# A crystal with a wanted minimum direct gap among crystals of four elements

The task is to find, among 16 crystals of four elements, a crystal whose minimum direct gap is 0.81 eV within 0.10 eV. Each candidate is computed in turn with PBEsol in VASP. The mean nearest-neighbour distance of each candidate is known from earlier calculations and is listed in the table below.

| candidate | structure | mean nearest-neighbour distance (Å) |
|---|---|---|
| Zr2HfSiO8 | Pmm2 | 1.9830 |
| Mg3CdSn2O8 | Imm2 | 2.0581 |
| Y3Sc2GaN6 | P2/m | 2.2351 |
| LuScInN3 | Imm2 | 2.2699 |
| Y2ScAlO6 | I4/m | 1.9770 |
| Ag2WSnO6 | R-3 | 2.0219 |
| Ba2TaBiO6 | Pmm2 | 2.1235 |
| Rb2Mg2SbP | P4mm | 3.0174 |
| NaLiTa2O6 | P4/mmm | 2.1332 |
| LiIn2AgSe4 | I-4 | 2.5582 |
| SnPbB2O6 | R-3 | 1.5677 |
| ZnHgPI | Pmm2 | 2.4637 |
| ZrHf2TiS8 | I-42m | 2.4206 |
| Cs2Sn2Br3Cl3 | Pmm2 | 2.9909 |
| TiZnIn2N4 | P-6m2 | 2.0499 |
| BaSc2ZrO6 | P4/mmm | 2.1347 |

Among crystals of four elements, earlier results show that the minimum direct gap is mostly smaller where the mean nearest-neighbour distance is larger. This rule guides the search.

A first calculation on SnPbB2O6 returns 3.83 eV. To bring the value down, LiIn2AgSe4 is calculated (mean nearest-neighbour distance 2.5582 Å, larger): 0.76 eV. This is the crystal we were looking for, so the search ends.